### Looking through antimony interstitials for a set defect formation energy

Which of 8 antimony interstitials has a defect formation energy of 1.948 eV, within 0.030 eV? The defect formation energy is calculated with PBE+D3(BJ) in VASP 6.6.1, one candidate at a time. Earlier calculations already give the maximum shift of a host atom of each candidate. The table below lists them.

| candidate | crystal structure | defect | max. shift of a host atom (Å) |
|---|---|---|---|
| InSbTe3 | R3m | Sb interstitial, cell of 36 atoms | 0.451 |
| ScSb3Te2Se4 | R3m | Sb interstitial, cell of 31 atoms | 0.363 |
| Sb4Te5Se | R-3m | Sb interstitial, cell of 31 atoms | 0.375 |
| BiSb3Te6 | Cm | Sb interstitial, cell of 31 atoms | 0.723 |
| BiSb3Se6 | R3m | Sb interstitial, cell of 31 atoms | 0.974 |
| Sb4Te3Se3 | C2/m | Sb interstitial, cell of 31 atoms | 1.214 |
| Sb2Te3 | Pnma | Sb interstitial, cell of 41 atoms | 0.603 |
| Sb4Te5S | P1 | Sb interstitial, cell of 31 atoms | 2.669 |

Among antimony interstitials, a larger maximum shift of a host atom usually goes with a lower defect formation energy. The search uses this as a guide.

1. The first calculation is for the Sb interstitial in InSbTe3. It yields 1.654 eV.
2. That is too low, so the next candidate should have a smaller maximum shift of a host atom. The choice is the Sb interstitial in ScSb3Te2Se4, whose maximum shift of a host atom is 0.363 Å. It gives 2.484 eV.
3. The result is too high. The next pick is the Sb interstitial in Sb4Te5Se, with a larger maximum shift of a host atom of 0.375 Å. It returns 2.324 eV.

The search ends here without a match. Judging by the results so far and the rule that guided the search, the wanted crystal should have a maximum shift of a host atom between 0.375 Å and 0.451 Å. None of the untried candidates falls in that range. The closest result came from the Sb interstitial in InSbTe3, with 1.654 eV.